This search looks for the biaxial strain in the (001) plane that gives MnCoNiPd (Pmm2) a density of 9.132 g/cm³, with a tolerance of 0.020 g/cm³. All runs use PBE in VASP 6.6.1. The available settings are limited to -3, -2, -1 and 0 %.

A first calculation at −3 % yields 9.333 g/cm³.

So far the value was too high. The next setting, −1 %, lies on the side indicated by the fact that stretching a crystal usually lowers its density. Its result was 9.141 g/cm³. This lies within the tolerance of the target, so the search ends.